**Dependence of the density of ZrHfTiN3 (P3m1) on strain along [11-20] under uniaxial stress, with a search for a set value**

The aim is to find the strain along [11-20] under uniaxial stress that brings the density of ZrHfTiN3 (P3m1) to 8.84 g/cm³ within 0.01 g/cm³, using PET-OMat-S calculations performed in UPET. The available runs are restricted to the settings 0, +0.8, +1.6 and +2.4 %.

A first calculation at 0 % gives 8.90 g/cm³.

As the current value is too high and stretching a crystal usually lowers its density, the search moves to +1.6 %. The result there is 8.84 g/cm³.

This lies within the tolerance, and the search is complete after two runs.